The question here is simple: which biaxial strain in the (001) plane gives Ga3AlAs4 (P-4m2) a density of 4.971 g/cm³, to within 0.010 g/cm³? We answer it step by step with r2SCAN+D3(BJ) calculations in the unnamed plane-wave code. Runs are possible at -1, 0, +1 and +2 %, and at no other settings in between or beyond these.

Starting at 0 %, we obtain 4.952 g/cm³.

With the value currently too low, we can use the fact that stretching a crystal usually lowers its density. This points us to −1 %, which gives 5.007 g/cm³.

The settings −1 % and 0 % are neighbours, and the target of 4.971 g/cm³ lies between their results, but neither result is within the tolerance. The closest is 0 %, with 4.952 g/cm³. A straight line between the two results would reach the target at about −0.3 %.